**Finding the biaxial strain in the (110) plane that sets the volume per atom of HfO2 (P4_2/nmc)**

This search determines the biaxial strain in the (110) plane that brings the volume per atom of HfO2 (P4_2/nmc) to 11.152 Å³ (tolerance 0.030 Å³). Each run is a CHGNet 0.3.0+D3(BJ) calculation in the chgnet package. Runs are available only at -2, -1, 0, +1 and +2 %.

At -2 %, the starting point, the result is 10.793 Å³. The result so far is too low. Since stretching a crystal usually gives it more volume, the next run uses -1 %, which gives 10.961 Å³.

A linear estimate from the last two runs puts the target near +0.1 %. The closest setting available is 0 %, and it yields 11.143 Å³. The search is complete after three runs, since this value is within the tolerance.